# Screening crystals of four elements for a target density

Out of 15 crystals of four elements, the goal is one with a density of 3.52 g/cm³, within 0.10 g/cm³. Candidates are calculated one after another with rigid-ion Morse in LAMMPS.

For each candidate the mean atomic mass is already available:

| candidate | structure | mean atomic mass (u) |
|---|---|---|
| SrCaTi2O6 | Cmcm | 31.94 |
| BaTiAl2O6 | P2_1/m | 33.52 |
| CaZrAl2O6 | R32 | 28.13 |
| LiScZn2O4 | P4/mmm | 30.83 |
| Mg2Ti3SnO10 | Cm | 29.43 |
| Mg3ZnSi2O8 | Pmc2_1 | 23.03 |
| Sr2TiSnO6 | Fm-3m | 43.78 |
| BaSr2Ti3O9 | P-3m1 | 40.01 |
| BaZrAl2O6 | Imm2 | 37.85 |
| CrCuSn2O6 | R3 | 44.90 |
| BaAl2SnO6 | R32 | 40.60 |
| ZrTi2GeO8 | Cmmm | 32.30 |
| ScAlMgO4 | R3m | 22.89 |
| SiGe2SnO8 | P2/m | 35.00 |
| TiSi2GeO8 | P3m1 | 25.39 |

What helps in picking candidates is that, for crystals of four elements, earlier results mostly pair a higher mean atomic mass with a higher density.

For CaZrAl2O6, the first one tried, the density is 4.70 g/cm³. We are above the target, so I chose ScAlMgO4, which has a lower mean atomic mass (22.89 u). The calculation gives 3.53 g/cm³. So this crystal is the one, found after two runs.